The question was what thickness of a film with (010) faces brings the band gap of SiO2 (Pna2_1) to 3.784 eV, give or take 0.010 eV. I searched for the answer with PBE in the unnamed code. Runs are possible only at 7.1, 10.7, 14.2 and 17.8 Å.

I began with 10.7 Å, which gave 3.707 eV. Since the value was too low and one run says nothing about the direction, I checked 14.2 Å too and found 3.759 eV.

The direction was right but the step too small, so the next run was at 17.8 Å, which gave 3.790 eV. This meets the target of 3.784 eV within the tolerance, and I ended the search after three runs.

For reference, this table lists every run from above in the order it was made.

| thickness (Å) | band gap (eV) |
|---|---|
| 10.7 | 3.707 |
| 14.2 | 3.759 |
| 17.8 | 3.790 |